A worked search through crystals of space group R3m for a given minimum direct gap

The task is to find which of 9 crystals of space group R3m has a minimum direct gap of 1.03 eV, within 0.10 eV. For this, the minimum direct gap of one candidate after another is calculated with WC, using SIESTA.

The table below gives the mean nearest-neighbour distance for each candidate, as obtained in earlier calculations.

```
candidate,mean nearest-neighbour distance (Å)
Al3InP4,2.393
HgZnTe2,2.684
B5Sb2P3,2.020
Mg2ZnGeO4,2.157
RbClO3,1.832
SrHfO3,2.205
Zn5Se4S,2.400
BaTiO3,2.070
GaIn3P4,2.488
```

Earlier results for crystals of space group R3m show that those with a larger mean nearest-neighbour distance mostly have a smaller minimum direct gap. This is used to guide the choice of the next candidate.

1. The search is started with Al3InP4. Its minimum direct gap comes out as 1.96 eV.
2. The value is too high. The next candidate is therefore HgZnTe2, whose mean nearest-neighbour distance of 2.684 Å is larger, and 0.27 eV is found for it.
3. The next candidate is chosen with a straight line through the last two results, which meets the target at a mean nearest-neighbour distance of about 2.553 Å. This is closest to GaIn3P4 (2.488 Å), which gives 0.47 eV.
4. The result lies below the target. For this reason Zn5Se4S is taken next, as its mean nearest-neighbour distance is smaller (2.400 Å). A value of 1.43 eV is obtained.

The search ends without a match. From the results obtained so far and the rule used to guide the search, the wanted crystal is expected to have a mean nearest-neighbour distance between 2.400 Å and 2.488 Å, but none of the untried candidates falls in that range. The closest result, 1.43 eV, was obtained for Zn5Se4S.